Tuning the minimum direct gap of Cd3TeO6 (P2_1/c) by biaxial strain in the (010) plane

This search looks for the biaxial strain in the (010) plane that gives Cd3TeO6 (P2_1/c) a minimum direct gap of 0.62 eV, within 0.01 eV. All runs use PBEsol in VASP. Calculations can be done for -3, -1.5, 0, +1.5 and +3 % and for no other settings.

Starting point: 0 %. Result: 0.60 eV. Below target. With one point the trend is unknown, so -1.5 % is tried next. Result: 0.62 eV. The target was 0.62 eV. This result is within the tolerance. No further runs are needed.